The objective is a mean nearest-neighbour distance of 2.5564 Å for W2MoSi6 (C222), to within 0.0030 Å, by adjusting the biaxial strain in the (010) plane. Each run is a PBEsol calculation in VASP. Only the following settings can be evaluated: -3, -2, -1 and 0 %.

An initial run is made at −2 % and gives 2.5096 Å. With the result too low, the next setting is chosen on the side indicated by physics: stretching a crystal usually moves its atoms apart. The run at 0 % returns 2.5560 Å. This meets the tolerance, and the search is complete after two runs.